Using w2dynamics 1.1.5 on the bands of Quantum ESPRESSO 7.5 with PBEsol+DMFT, a series of runs is made to locate the pressure at which the maximum lasting d-shell moment of SrMnBi2 (I4/mmm) matches 4.632 μB to within 0.005 μB. Prior to these calculations, all structures had been relaxed using PBEsol. The calculations assume a paramagnet at 600 K. Runs may be carried out at 0, 1.5, 3 and 6 GPa, and at no other settings.

At 0 GPa, the starting point, the result is 4.655 μB. The first run was made at one end of the range of settings, and its value came out too high. Only settings on one side of it therefore remain, so 3 GPa was run next, giving 4.605 μB.

A straight line through the last two runs reaches the target at about 1.4 GPa. The nearest available setting is 1.5 GPa, which gives 4.629 μB. With this the target of 4.632 μB is met to within tolerance, and no further runs are needed.